## Tuning Ni5Pd (C2/m) to a wanted mean nearest-neighbour distance by varying the thickness of a film with (100) faces

The question is at which thickness of a film with (100) faces the mean nearest-neighbour distance of Ni5Pd (C2/m) reaches 2.422 Å, within 0.003 Å. I answered it with MEAM calculations in LAMMPS. For this one, runs can be done at 3.8, 7.5, 11.3 and 15.1 Å and nowhere in between.

At 15.1 Å the result is 2.478 Å. Too high on the first try, and that try was already at one end of the range. So the remaining candidates all lie on one side, and the next run uses 7.5 Å, giving 2.458 Å. Right direction, not far enough yet. The run at 3.8 Å gives 2.423 Å. That is within the tolerance, so the search stops here.